Finding the biaxial strain in the (100) plane that gives YSc2AlN4 (C2/m) the right in-plane stress

At what biaxial strain in the (100) plane does YSc2AlN4 (C2/m) arrive at an in-plane stress of 3.75 GPa, give or take 0.80 GPa? The search below answers this with PBE calculations in VASP. Runs are available at -2, -1, +1 and +2 % and at no other settings.

To begin with, a run at -1 % gives -4.36 GPa.

So far the result is too low. Physics offers a guide here: more stretching needs more tensile stress. Following that hint, the next run uses +2 % and yields 7.59 GPa.

On a linear estimate, the target lies at about +1.0 %. The nearest setting that can be used is +1 %, and it gives 3.98 GPa.

At +1 %, with 3.98 GPa, the target is reached after three runs.